## Searching among films with (100) faces that contain oxygen for a target electron affinity

Goal: find which of 14 films with (100) faces that contain oxygen has an electron affinity of 1.666 eV, within 0.090 eV. We calculate the electron affinity one candidate at a time with HSE06 in the unnamed code. The crystal structures were relaxed beforehand with PBE.

From earlier calculations we already know the band gap for every candidate. Here they are:

| candidate | crystal structure | film | band gap (eV) |
|---|---|---|---|
| SrZrTiPbO6(100) | I-4 | 11.4 Å | 3.87 |
| NbAlO4(100) | C2/m | 11.7 Å | 4.87 |
| Al2O3(100) | Pbcn | 7.1 Å | 5.59 |
| SrCaTi2O6(100) | I-42m | 10.9 Å | 4.10 |
| Mg2SnO4(100) | Pbam | 13.0 Å | 3.20 |
| Sr2HfSnO6(100) | I4/m | 5.8 Å | 4.29 |
| PbSbClO2(100) | Cmcm | 5.7 Å | 2.87 |
| GdScO3(100) | Pnma | 11.5 Å | 4.61 |
| Sr2NiWO6(100) | I4/m | 11.2 Å | 2.88 |
| SnO2(100) | P4_2/nmc | 14.4 Å | 1.65 |
| ZrO2(100) | Pca2_1 | 13.3 Å | 5.13 |
| MgZn3Cd2O6(100) | C2 | 15.2 Å | 2.22 |
| Sr2ZrTiO6(100) | I4/m | 11.4 Å | 4.49 |
| SrTiO3(100) | I4/mcm | 8.3 Å | 3.90 |

In earlier results for films with (100) faces that contain oxygen, those with a larger band gap mostly showed a smaller electron affinity. So we lean on the band gap when choosing.

The first run is Sr2HfSnO6(100), giving 2.048 eV. Since the value exceeds the target, the next candidate is GdScO3(100), whose band gap is larger at 4.61 eV. Its result is 2.115 eV. That went the wrong way for GdScO3(100). Band gap clearly isn't the whole story, but the search goes on. Since the value exceeds the target, the next candidate is ZrO2(100), whose band gap is larger at 5.13 eV. Its result is 3.131 eV. The result for ZrO2(100) goes against the guide, so there is more at play than band gap. We keep going. Since the value exceeds the target, the next candidate is Al2O3(100), whose band gap is larger at 5.59 eV. Its result is 1.621 eV. This one fits 1.666 eV within the tolerance, so the search ends here after four runs.